We have 13 crystals that contain molybdenum, and we want to find one with a shear modulus of 71 GPa, within 3 GPa. The shear modulus is calculated with SevenNet-0 in SevenNet, one candidate at a time. For each candidate, the mean nearest-neighbour distance is already known from earlier calculations. The table that follows lists them.

| candidate | mean nearest-neighbour distance (Å) |
|---|---|
| HfMoN2 (Pmm2) | 2.214 |
| W3MoO12 (P4/mmm) | 1.925 |
| Co2RhMo (P3m1) | 2.547 |
| CrMoO6 (P4/mmm) | 1.871 |
| WMoSiN (Pmm2) | 2.293 |
| Hf2Ti3MoN6 (Cm) | 2.123 |
| Re2WMo5 (P-4m2) | 2.584 |
| Ta5MoC6 (C2/m) | 2.211 |
| Ta3WMo2 (P4/mmm) | 2.804 |
| ZrMo3N4 (P-3m1) | 2.197 |
| CoRu4Mo3 (C2) | 2.489 |
| TiRu2MoSi2 (Pmc2_1) | 2.467 |
| WMo7N8 (P2/m) | 2.169 |

Among crystals that contain molybdenum, a larger mean nearest-neighbour distance mostly goes together with a lower shear modulus, as earlier results show. This gives us a useful hint for choosing the next candidate. We begin the search with W3MoO12. The result is 112 GPa. Since the value exceeds the target, the next candidate should have a larger mean nearest-neighbour distance. The calculation for HfMoN2, whose mean nearest-neighbour distance is 2.214 Å, gives 112 GPa. The result is above the target. Moving to a larger mean nearest-neighbour distance leads to Re2WMo5, whose mean nearest-neighbour distance is 2.584 Å. The calculation gives 80 GPa. To bring the value down, a crystal with a larger mean nearest-neighbour distance is needed. Ta3WMo2, with a mean nearest-neighbour distance of 2.804 Å, gives 42 GPa. The search has now run its course without finding the crystal it was looking for. Based on the results and the rule we followed, the mean nearest-neighbour distance of that crystal should lie between 2.584 Å and 2.804 Å. The remaining candidates all lie outside this range. For reference, the closest result was that of Re2WMo5, at 80 GPa.